We seek the biaxial strain in the (0001) plane at which Sn3PO4F3 (R3) has a strain normal to the plane of -0.087 %, to within 0.020 %. The strain normal to the plane is calculated with PET-OMat-S using UPET. Consider only -1, -0.5, +0.5 and +1 %, since runs at any other setting are not possible here.

The first run, at +1 %, gives -0.188 %.

The value so far is too low. Since a crystal that is stretched in a plane usually gets thinner across it, the next setting is -0.5 %. It gives 0.183 %.

A straight line through the last two runs reaches the target at about +0.59 %. The nearest available setting is +0.5 %, which gives -0.087 %.

This meets the target of -0.087 % within the tolerance. The search ends after three runs.